Calculations with optB88-vdW in VASP are used to find which of 9 crystals of four elements has a density of 5.747 g/cm³ to within 0.200 g/cm³, treating one candidate at a time.

The following table lists the candidates with their previously known mean atomic mass.

| candidate | structure | mean atomic mass (u) |
|---|---|---|
| CaAlSiH | P3m1 | 24 |
| Ba2TiSnO6 | P4/mmm | 54 |
| NbW2Si3Ge3 | I4mm | 85 |
| ScZnAsSe | R3m | 66 |
| YScAlN3 | P3m1 | 34 |
| Ba2AgAuBi2 | P-3m1 | 166 |
| Al3Ga3SbP5 | P3m1 | 47 |
| Sc2TaNbO8 | P2 | 41 |
| GeBi3SbSe7 | P3m1 | 115 |

For crystals of four elements, the density is mostly higher where the mean atomic mass is higher, according to earlier results. This relation informs the selection.

1. Beginning with Ba2TiSnO6, the calculation yields a density of 6.480 g/cm³.
2. The result lies above the target. Moving to a lower mean atomic mass, the next candidate is Sc2TaNbO8 (41 u), which gives 5.766 g/cm³.

This lies within the tolerance, and the crystal is accordingly the one being looked for.